Pressure as a route to a target density in LaSc2BiO6 (P3m1)

The question here is the pressure at which LaSc2BiO6 (P3m1) attains a density of 6.605 g/cm³, within 0.020 g/cm³, and it is answered by calculations with PBE in VASP 6.6.1. Runs could be performed at 0, 2.5, 5 and 7.5 GPa and at no other settings.

A first calculation at 0 GPa gives 6.325 g/cm³. The value so far was too low. Since pressure raises the density, the next run moved to 5 GPa, which gave 6.613 g/cm³. That result is within the tolerance, and no further runs were needed. An interpolation between the runs puts exactly 6.605 g/cm³ at about 4.86 GPa.